**Matching a wanted longitudinal speed of sound within a set of crystals of space group P3m1**

We now ask which of 11 crystals of space group P3m1 has a longitudinal speed of sound of 8.1 km/s, within 0.2 km/s. The longitudinal speed of sound is calculated with MACE-MPA-0 in MACE, one candidate at a time.

From earlier calculations, the mean nearest-neighbour distance of each candidate is already known. The values are listed below.

| candidate | mean nearest-neighbour distance (Å) |
|---|---|
| In2PN | 2.281 |
| ScAlGaN3 | 2.125 |
| MgHg3S4 | 2.552 |
| NbMo7N8 | 2.174 |
| VCr2WN4 | 2.062 |
| TaW2CN2 | 2.182 |
| Mn3Co5 | 2.427 |
| InCoCu | 2.573 |
| BeCdSeS | 2.305 |
| TiNbVN3 | 2.094 |
| Co3Ni4Cu | 2.475 |

Among crystals of space group P3m1, a larger mean nearest-neighbour distance has mostly gone together with a lower longitudinal speed of sound in earlier results. This helps us decide which candidate to try next. We start the search with InCoCu and obtain 4.1 km/s. We are below the target, and a crystal with a smaller mean nearest-neighbour distance comes next: NbMo7N8, at 2.174 Å. Its result is 7.9 km/s. This crystal is the one we were looking for, so the search ends here.